Candidates: 14 crystals of space group Amm2 that contain oxygen. Target Young's modulus: 154 GPa, within 4 GPa. Method: MACE-MPA-0 in MACE, one candidate at a time.

Known values of the volume per atom, from earlier calculations, are as follows:

| candidate | volume per atom (Å³) |
|---|---|
| ScNbPb2O6 | 14.539 |
| SrCaRu2O6 | 12.050 |
| Li8SiGeO8 | 9.800 |
| KScZr2O6 | 14.761 |
| Ca8Bi3SbO2 | 27.139 |
| CaMgTi4O8 | 10.570 |
| Hf4ZnCdO10 | 14.306 |
| Ti5NbO10 | 11.980 |
| ScNbSn2O6 | 14.829 |
| Hf2InTlO6 | 20.611 |
| ScNbGe2O6 | 14.308 |
| Li8TiSnO8 | 10.692 |
| ZrNbGe2O6 | 14.526 |
| KScSn2O6 | 13.852 |

Earlier results for crystals of space group Amm2 that contain oxygen show a trend. Those with a larger volume per atom mostly have a lower Young's modulus. This guides the choice.

Candidate one is CaMgTi4O8. Result: 187 GPa. The value lies above the target. A candidate with a larger volume per atom is needed. Hf4ZnCdO10, at 14.306 Å³, gives 131 GPa. Fitting a straight line to the last two points gives a volume per atom of about 12.772 Å³. SrCaRu2O6, at 12.050 Å³, is the nearest match left. It yields 175 GPa. A straight line through the last two results points to a volume per atom of roughly 13.127 Å³. Among those left, KScSn2O6 is nearest with 13.852 Å³. Its result is 155 GPa. This is the crystal sought. The search ends.